Goal: find the biaxial strain in the (001) plane at which the in-plane stress of SiO2 (C2) reaches 1.51 GPa, within 0.20 GPa. Calculated with PET-OMat-S in UPET. The available settings are -2, -1, +1 and +2 %. Nothing in between can be run.

Initial setting +2 %. Got 1.91 GPa. So far the value is too high. We know that more stretching needs more tensile stress. That points to +1 %, which gives 0.83 GPa. Target 1.51 GPa sits between +1 % and +2 %. No available setting in between. Neither result is within the tolerance. Closest: +2 %, 1.91 GPa. Straight-line estimate for the target: about +1.6 %.